Electron affinity of AlN (wurtzite) and the thickness of a film with (10-10) faces required for a given value

The task is to find the thickness of a film with (10-10) faces at which AlN (wurtzite) has an electron affinity of 3.198 eV, to within 0.010 eV. The answer is sought through LDA calculations in VASP. Only the settings 5.4, 10.7, 16.1 and 21.4 Å may be used for the runs.

The initial run is made at 16.1 Å and gives 3.108 eV. This is too low, and a single run cannot show which way to move, so a second run is made at 5.4 Å. It gives 3.356 eV. The target falls between the results at 5.4 Å and 16.1 Å. The setting 10.7 Å lies between them, and there the result is 3.199 eV. The result meets the target within the tolerance, and the search stops here, after three runs.

Table of runs, in order of execution:

| thickness (Å) | electron affinity (eV) |
|---|---|
| 16.1 | 3.108 |
| 5.4 | 3.356 |
| 10.7 | 3.199 |